### Setting the lattice parameter b of Fe2Ni5 (Immm) by varying the share of Ni replaced by Co

We ask at which share of Ni replaced by Co the lattice parameter b of Fe2Ni5 (Immm) reaches 3.5819 Å, within 0.0010 Å. We answer this with MACE-MPA-0 calculations in MACE 0.3.16. Calculations are available only at 0, 4, 10 and 20 %.

We start at 0 %. This gives 3.5749 Å.
The first run used a setting at one end of the range and gave a value that is too low. Only settings on one side remain. The next run therefore uses 10 %, which gives 3.5823 Å.
The target, 3.5819 Å, is thus met within the tolerance. In total the search took two runs.
The exact value 3.5819 Å corresponds to roughly 9.46 %, by interpolation between the runs.